Setting the density of Zr3Hf3N4O6 (Cm) through the choice of strain along [010] under uniaxial stress

At which strain along [010] under uniaxial stress does the density of Zr3Hf3N4O6 (Cm) come to 6.940 g/cm³, within 0.004 g/cm³? This is determined with PBE in VASP. Computations were restricted to 0, +1, +2 and +3 %.

The calculation at +3 % comes first and gives 6.913 g/cm³. +2 % is chosen next because the value is too low and stretching a crystal usually lowers its density. It gives 6.941 g/cm³. This is within tolerance of the target, and the search ends.